For MgZnSe2 (P3m1), the biaxial strain in the (0001) plane giving a minimum direct gap of 1.376 eV within 0.010 eV is located with PBEsol calculations in VASP. Computations were restricted to -1, 0, +1 and +2 %.

Starting at +1 %, the result is 1.509 eV.

This is too high, and one run does not show which way to go, so a second run is made at -1 %. It gives 1.599 eV.

The result moved away from the target, so the next run is at +2 % in the opposite direction. It gives 1.376 eV.

This is within tolerance of the target, and the search ends.

Below, each run is listed in the order in which it was carried out.

| strain (%) | minimum direct gap (eV) |
|---|---|
| 1 | 1.509 |
| -1 | 1.599 |
| 2 | 1.376 |